Target: a minimum direct gap of 1.2 eV for Ag2Se (Cmcm), within 0.1 eV, set by thickness of a film with (010) faces. Runs use PBE in PySCF 2.15.1. Structures had been relaxed with PBEsol before these calculations. Calculations are available only at 3.9, 7.8, 11.6 and 15.5 Å.

At 11.6 Å, the first result is 0.9 eV.

Since the result is too low and the direction is not yet known, a second run at 3.9 Å follows, giving 2.1 eV.

The target lies between the results at 3.9 Å and 11.6 Å, so the next run is at 7.8 Å, between them. It gives 1.2 eV.

The target 1.2 eV is met within the tolerance, which ends the search after three runs.

All runs described above, in order of execution:

```
thickness (Å)  minimum direct gap (eV)
11.6                               0.9
3.9                                2.1
7.8                                1.2
```